### Transverse strain of BaSe3 (P-42_1m) as a function of strain along [100] under uniaxial stress

Question: at which strain along [100] under uniaxial stress does the transverse strain of BaSe3 (P-42_1m) reach 0.6 %, within 0.1 %? We answer this with LDA calculations in GPAW 26.7.0. Only the settings -3, -1.5, +1.5 and +3 % are available for runs.

The first run, at +3 %, gives -1.1 %.

So far the result is too low. From physics, a crystal that is stretched in one direction usually shrinks across it. The next setting is chosen on the side this points to. +1.5 % gives -0.5 %.

A straight line through the last two runs reaches the target at about -1.2 %. The nearest available setting is -1.5 %, which gives 0.6 %.

That is within the tolerance of the target. The search ends here.

All runs from this page are collected here. They appear in the order they were made.

```
strain (%),transverse strain (%)
3,-1.1
1.5,-0.5
-1.5,0.6
```